Dependence of the minimum direct gap of Al3Ga4As7 (Cm) on biaxial strain in the (100) plane

Calculations with LDA in GPAW are used to find the biaxial strain in the (100) plane at which Al3Ga4As7 (Cm) has a minimum direct gap of 1.064 eV, within 0.020 eV. Runs are restricted to -2.4, -1.2, 0, +1.2 and +2.4 %.

The first run, at -2.4 %, gives 1.138 eV. The first run was made at one end of the available settings, and its value was too high. Only settings on one side remain, so -1.2 % was run next. It gave 1.121 eV. From a straight line through the two most recent results, the target is expected near +2.8 %. At +2.4 %, the closest available setting, 0.590 eV is obtained. The target lies between the results at -1.2 % and +2.4 %, so +1.2 % is run next. It gives 0.820 eV. By linear estimate, the target should be reached at about -0.1 %. The next run is therefore made at 0 %, which gives 1.059 eV. The tolerance is met, and the search is concluded after five runs.